Tuning the mean nearest-neighbour distance of Ca2ZrTiO6 (P4/mmm) through the pressure

Calculations with r2SCAN in VASP 6.6.1 are used to find the pressure at which the mean nearest-neighbour distance of Ca2ZrTiO6 (P4/mmm) comes to 2.119 Å, within 0.001 Å. The available runs cover 0, 2, 4 and 8 GPa and nothing in between.

The first run, at 8 GPa, gives 2.098 Å.

The value so far is too low. Since pressure usually brings the atoms closer together, the next setting to try is 2 GPa, which gives 2.119 Å. This result falls inside the tolerance, and the search stops here.